Here the question is which of 14 crystals of space group P3m1 gives a minimum direct gap of 1.279 eV. A deviation of 0.100 eV is allowed. The minimum direct gap is calculated candidate by candidate, using PBE+D3(BJ) in VASP. The structures came from an earlier relaxation. That relaxation used PBE. The table lists the mean atomic mass of each candidate. These values are already known.

```
candidate     mean atomic mass (u)
Zn3Cd3Te4Se2                 100.1
Zn4SeS3                       54.6
MgS                           28.2
MgCdSe2                       73.7
Al2InP3                       43.6
ZnHgSeS                       94.3
Ga3As2P                       65.0
SiC                           20.0
Si4SnC5                       29.1
AlGaIn2N4                     47.8
ZnCd2PbSe4                   101.7
Al2AsP                        40.0
AlGaIn2P4                     56.3
Cd4SeS3                       78.1
```

For crystals of space group P3m1, earlier results link two properties. When the mean atomic mass is higher, the minimum direct gap is mostly smaller. The search follows this trend. The first calculation is for MgS. It gives a minimum direct gap of 3.359 eV. That is too high. So the next crystal should have a higher mean atomic mass. The choice is ZnHgSeS, with a mean atomic mass of 94.3 u. It gives 0.189 eV. A linear estimate points to a mean atomic mass of roughly 71.6 u. Of the remaining crystals, MgCdSe2 is closest, with 73.7 u. The calculation gives 1.311 eV. The value lies within the tolerance. The crystal we wanted has been found.